Among 11 crystals of four elements, we look for a maximum zone-centre phonon frequency without LO shift of 761.2 cm⁻¹, to within 20.0 cm⁻¹, running PET-OMat-S in UPET 0.3.1 for one candidate after another. Listed below is the mean nearest-neighbour distance for each candidate, taken from earlier calculations.

```
candidate           mean nearest-neighbour distance (Å)
YAlB2N4 (P3m1)                                   1.7202
AlInCo2Cu2 (P-6m2)                               2.4351
Al3CuPtRh (P4mm)                                 2.6120
ZrTiMoN3 (P3m1)                                  2.1735
La2ScVO6 (P4/mmm)                                2.1510
Al5Ag2IrRu (Pmm2)                                2.5436
Li4CuAgBi2 (R3m)                                 2.8455
AlIn3Bi2As2 (Cm)                                 2.6690
NiRuWMo (Pmm2)                                   2.6670
In4SbAs2P (R3m)                                  2.6697
NiPd2PtSi2 (P-4m2)                               2.4331
```

Guiding the choice is a trend from earlier results for crystals of four elements: those with a larger mean nearest-neighbour distance mostly have a lower maximum zone-centre phonon frequency without LO shift.

1. With NiRuWMo as the starting point, the result is 221.9 cm⁻¹.
2. Below target, so the search moves to a smaller mean nearest-neighbour distance: La2ScVO6 at 2.1510 Å gives 758.2 cm⁻¹.

This crystal is the one sought, matching 761.2 cm⁻¹. The search ends after two runs.